The aim is to identify, among 12 crystals that contain caesium, a crystal whose minimum direct gap is 1.609 eV to within 0.200 eV. Candidates are calculated one after another with LDA using GPAW. The geometries used here were obtained from an earlier relaxation with r2SCAN.

For every candidate, the mean atomic mass is available in advance, as shown here.

| candidate | mean atomic mass (u) |
|---|---|
| CsKSnH6O6 (R3) | 26 |
| Cs2AgSbCl6 (Fm-3m) | 71 |
| CsPbBr3 (Pnma) | 116 |
| CsLuTi2O6 (Amm2) | 50 |
| CsClO3 (R3m) | 43 |
| Cs2TeBr6 (Fm-3m) | 97 |
| CsNiI3 (P6_3/mmc) | 114 |
| CsRbAgSbCl6 (F-43m) | 66 |
| Cs2PtC2 (P-3m1) | 97 |
| CsSnF3 (R3c) | 62 |
| Cs2TeI6 (Fm-3m) | 128 |
| Cs2SiCl2F4 (I4/mmm) | 49 |

In earlier results for crystals that contain caesium, the minimum direct gap was mostly smaller when the mean atomic mass was higher. This tendency is used to select among the candidates.

The first candidate is Cs2AgSbCl6, with a minimum direct gap of 2.212 eV. The value is above the target. Next comes a crystal with a higher mean atomic mass: Cs2TeBr6, at 97 u. Its result is 2.195 eV. As the result exceeds the target, the next candidate should have a higher mean atomic mass. CsPbBr3, with 116 u, yields 2.757 eV. The result for CsPbBr3 moved away from the target, contrary to the rule of thumb. The mean atomic mass therefore does not determine the outcome alone. To bring the result down, a crystal with a higher mean atomic mass is chosen, namely Cs2TeI6 at 128 u, and it yields 1.542 eV. The search therefore ends with this crystal, having required four runs in total.